Finding the biaxial strain in its plane for a set minimum direct gap in Mo3Se5S (single layer)

The search varies the biaxial strain in its plane until the minimum direct gap of Mo3Se5S (single layer) matches 1.332 eV within 0.010 eV, using PBE in GPAW. Runs are possible at -0.75, 0, +0.75 and +1.5 % only.

The search begins at -0.75 %, which yields 1.551 eV.
The first result, from a setting at the end of the range, lies above the target. The remaining settings all lie on one side, and the search picks 0 % from them. This run returns 1.476 eV.
A linear estimate from the last two runs puts the target near +1.44 %. The run at +1.5 %, the closest setting available, gives 1.337 eV.
The value falls within the tolerance of the target, which ends the search.